Target bulk modulus 16.09 GPa, tolerance 1.00 GPa, among 10 crystals of four elements. Calculations one candidate at a time, PET-OMAD-S in UPET.

Candidates and their volume per atom from prior calculations:

```json
[
  {"candidate": "BaSrLi2P2", "structure": "Imm2", "volume per atom (Å³)": 23.2},
  {"candidate": "In3B4Sb4As3", "structure": "R3m", "volume per atom (Å³)": 21.8},
  {"candidate": "TaVIn2O8", "structure": "Amm2", "volume per atom (Å³)": 14.2},
  {"candidate": "MgZnCd8Se10", "structure": "Pm", "volume per atom (Å³)": 27.4},
  {"candidate": "Sc2TaNbN4", "structure": "P3m1", "volume per atom (Å³)": 10.6},
  {"candidate": "AlInSbP", "structure": "Cm", "volume per atom (Å³)": 26.8},
  {"candidate": "In3CuSb2S2", "structure": "P-4m2", "volume per atom (Å³)": 27.0},
  {"candidate": "Mg4Te2SeS", "structure": "Amm2", "volume per atom (Å³)": 28.5},
  {"candidate": "BaZnGaPt", "structure": "R3m", "volume per atom (Å³)": 23.8},
  {"candidate": "Cs2SnPbI6", "structure": "P4/m", "volume per atom (Å³)": 45.9}
]
```

Among crystals of four elements, those with a larger volume per atom have mostly had a lower bulk modulus in earlier results. The choice follows this trend.

Starting with MgZnCd8Se10, the bulk modulus comes out as 51.46 GPa.

A larger volume per atom should lower the result. Candidate Mg4Te2SeS (28.5 Å³) gives 40.64 GPa.

Since the value is above the target, Cs2SnPbI6 follows, with its larger volume per atom of 45.9 Å³. It gives 16.45 GPa.

This crystal is the one sought. Search complete.